## Which of the crystals that contain platinum has the wanted elastic constant C11?

Which of 10 crystals that contain platinum has an elastic constant C11 of 118.5 GPa, within 7.0 GPa? To answer this, we calculate the elastic constant C11 with PET-OMat-S in UPET, one candidate at a time. The table below lists the volume per atom of each candidate, taken from earlier calculations.

```
candidate,volume per atom (Å³)
Ga2NiPt4Re (R-3m),14.97
Mn3FeNi3Pt (P-4m2),12.28
Ni3Pt3Si2Ge (I-4m2),14.67
PtIrSi2 (P4/mmm),14.05
YMgPt (P-62m),21.45
Al5PtRh4 (P4/m),13.77
Cu5Pt (R-3m),15.24
Al6Co3PtRu2 (P4/mmm),12.84
PtTe2 (Pa-3),24.87
Ni6Pt (R-3m),11.72
```

Earlier results for crystals that contain platinum show that those with a larger volume per atom mostly have a lower elastic constant C11, and this guides the choice of candidates. The search starts with PtTe2, which gives 109.5 GPa. As the value falls short of the target, a crystal with a smaller volume per atom is chosen next. This is YMgPt, at 21.45 Å³, and the result is 114.4 GPa. This crystal therefore meets the target, and the search stops after two runs.